Screening crystals that contain cobalt by their maximum atomic spin moment

In this example we search among 14 crystals that contain cobalt. The goal is a maximum atomic spin moment of 2.523 μB, within 0.090 μB. We run PBE calculations in VASP 6.6.1, one candidate after another. We already know the density of states near the Fermi level for every candidate from earlier calculations. Here they are.

| candidate | structure | DOS within 0.2 eV of the Fermi level (states/eV per atom) |
|---|---|---|
| Co3Cu | Cu3Au type | 1.120 |
| CaCo2As2 | I4/mmm | 0.552 |
| Co2NiIr | Pmmm | 1.560 |
| Al3Co | P-3m1 | 0.547 |
| Hf2CoPd3Si4 | C222 | 0.480 |
| Al5Co4Ni | P4/m | 0.557 |
| CaFeCoSb2 | I-4m2 | 0.927 |
| CoCuHg2 | P4/mmm | 1.063 |
| Fe4Co3Ni | Im-3m | 1.067 |
| CaCoCO2 | P4/mmm | 0.625 |
| Fe2Co3Ni2 | I4mm | 0.984 |
| Co3Rh3WMo | P-4m2 | 0.818 |
| Fe2Co2Ni | C2/m | 0.937 |
| Co2Cu2SbAs | P4mm | 0.763 |

Earlier work on crystals that contain cobalt gives us a hint. If the density of states near the Fermi level is higher, the maximum atomic spin moment is mostly larger as well. We follow this hint when choosing.

First we calculate Hf2CoPd3Si4. The result is 0.691 μB. The value lies below the target. The next candidate should have a higher density of states near the Fermi level. Fe4Co3Ni has 1.067 states/eV per atom, and it gives 2.743 μB. By a straight line through the last two points, the target lies near 1.004 states/eV per atom in density of states near the Fermi level. Fe2Co3Ni2 (0.984 states/eV per atom) is nearest and gives 2.515 μB. This crystal fits. The search is over.